Aim: among 12 crystals of space group Imm2, find one with a Drude plasma energy of 7.5 eV, within 0.1 eV. Candidates are calculated one by one with PBEsol in VASP 6.6.1.

Known Fermi velocity per candidate, taken from previous calculations:

| candidate | mean Fermi velocity (×10⁵ m/s) |
|---|---|
| FeCoPd | 2.50 |
| NbMoN2 | 4.96 |
| VMoN2 | 4.09 |
| WMoN2 | 5.97 |
| TaNbMo2 | 6.53 |
| NbWMo2 | 7.59 |
| FeCoPt | 2.73 |
| InAgSn | 10.98 |
| HfTi3 | 2.61 |
| Cu3Pt | 6.21 |
| FeCoNi | 2.45 |
| PtRu3 | 3.96 |

Guide for the search: in crystals of space group Imm2, earlier results pair a higher Fermi velocity mostly with a higher Drude plasma energy.

1. For WMoN2, calculated first, the result is 7.3 eV.
2. A higher Fermi velocity should raise the result. Candidate Cu3Pt (6.21 ×10⁵ m/s) gives 6.3 eV.
3. Contrary to the expected trend, Cu3Pt ends up further from the target. The Fermi velocity does not account for everything. Being below the target, this result points to a crystal with a higher Fermi velocity. NbWMo2, whose Fermi velocity is 7.59 ×10⁵ m/s, gives 7.5 eV.

The target was 7.5 eV, and this crystal meets it. Search stopped after three runs.